Screening films with (100) faces that contain sulfur by minimum direct gap

The question is which of 10 films with (100) faces that contain sulfur has a minimum direct gap of 2.645 eV, to within 0.080 eV. The minimum direct gap is calculated for one candidate at a time with the unnamed plane-wave code at the r2SCAN+rVV10 level.

Earlier calculations give the mean nearest-neighbour distance of each candidate, as listed in the table below.

| candidate | crystal structure | film | mean nearest-neighbour distance (Å) |
|---|---|---|---|
| Cu2GeTeS2(100) | Imm2 | 7.8 Å | 2.28 |
| Zn4TeSe2S(100) | I-42m | 14.2 Å | 2.35 |
| InAgS2(100) | Pna2_1 | 10.5 Å | 2.44 |
| Pb7SeS6(100) | C2/m | 8.6 Å | 2.72 |
| InTlS2(100) | I4/mcm | 11.6 Å | 2.69 |
| AlCu2BS4(100) | I-4 | 10.1 Å | 2.03 |
| GaAg2BS4(100) | I-4 | 5.5 Å | 2.09 |
| Cu2GeSe2S(100) | Cmc2_1 | 5.8 Å | 2.28 |
| CdSO4(100) | Pmn2_1 | 13.0 Å | 1.60 |
| CuSbS2(100) | Pnma | 12.0 Å | 2.33 |

Earlier results for films with (100) faces that contain sulfur show that those with a larger mean nearest-neighbour distance mostly have a smaller minimum direct gap, and this guides the choice of candidate.

1. The first candidate is Zn4TeSe2S(100), whose minimum direct gap comes out at 1.149 eV.
2. To raise the result, a candidate with a smaller mean nearest-neighbour distance is needed, and AlCu2BS4(100) (2.03 Å) is calculated next, giving 1.202 eV.
3. Being too low, the result points towards a smaller mean nearest-neighbour distance. The choice falls on CdSO4(100) (1.60 Å), which gives 4.092 eV.

After three runs, the search ends without a match. The rule that guided it, together with the values obtained, points to a mean nearest-neighbour distance between 1.60 Å and 2.03 Å for a target of 2.645 eV, but no candidate left untried lies in that range. Of the crystals computed, AlCu2BS4(100) came closest, with 1.202 eV.